For Na2O (antifluorite), the share of Na replaced by Li is sought at which the density equals 2.05 g/cm³ within a tolerance of 0.02 g/cm³. The calculations use PBEsol in Quantum ESPRESSO 7.5. At settings other than 0, 25, 50, 87.5 and 100 %, no runs could be done.

The calculation at 25 % serves as a starting point and gives 2.31 g/cm³. The value lies above the target. To establish the direction of change, a further run is made at 50 %, which yields 2.21 g/cm³. Drawing a straight line through the two most recent results gives an estimate of about 90 %. At the nearest available setting, 87.5 %, the value is 2.11 g/cm³. The direction was correct, the step too small. Continuing to 100 % gives 2.06 g/cm³. The value 2.06 g/cm³, obtained at 100 %, meets the target after four runs.